### Setting the volume per atom of Na6S5O (P31m): a search over biaxial strain in the (0001) plane

At which biaxial strain in the (0001) plane does the volume per atom of Na6S5O (P31m) reach 22.4 Å³, within 0.1 Å³? This is answered with PBEsol calculations in the unnamed code. The available settings are limited to 0, +1.2, +2.4 and +3.6 %.

At 0 % the result is 20.8 Å³. Current result: too low. Because stretching a crystal usually gives it more volume, the search moves to +2.4 %. Result: 21.7 Å³. The last two runs, joined by a straight line, put the target near +4.3 %. The run at +3.6 %, the closest setting available, gives 22.4 Å³. The target is 22.4 Å³, and this result is within tolerance. The search ends after three runs.

All runs described above are listed below in the order performed.

```
strain (%)  volume per atom (Å³)
0                           20.8
2.4                         21.7
3.6                         22.4
```